# Which of the crystals of space group R-3m that contain oxygen has the minimum direct gap I was after

I searched 9 crystals of space group R-3m that contain oxygen for a minimum direct gap of 4.065 eV, with a tolerance of 0.200 eV, calculating one candidate at a time with mBJ in VASP 6.6.1. For the structures I used r2SCAN relaxations done in advance, with a different method from the one used here. The table below gives the known mean atomic mass of each candidate.

```
candidate	mean atomic mass (u)
Zn2AlGa3O8	35
NaCoO2	28
GaCuO2	41
Ca2HgB2O6	36
Sr2HgB2O6	45
TiRuBi2O6	66
K2CaC2O6	22
InAg7O4	78
Ba2HgB2O6	54
```

I chose the next candidate using a trend from earlier results: for crystals of space group R-3m that contain oxygen, a higher mean atomic mass mostly means a smaller minimum direct gap.

For Sr2HgB2O6, my first candidate, the minimum direct gap is 3.289 eV. To bring the value up, Ca2HgB2O6 is chosen for its lower mean atomic mass (36 u). Result: 3.233 eV. That result for Ca2HgB2O6 goes against the trend, so the mean atomic mass alone doesn't decide it. I continued from this point. To bring the value up, NaCoO2 is chosen for its lower mean atomic mass (28 u). Result: 4.126 eV. So this is the crystal I was looking for.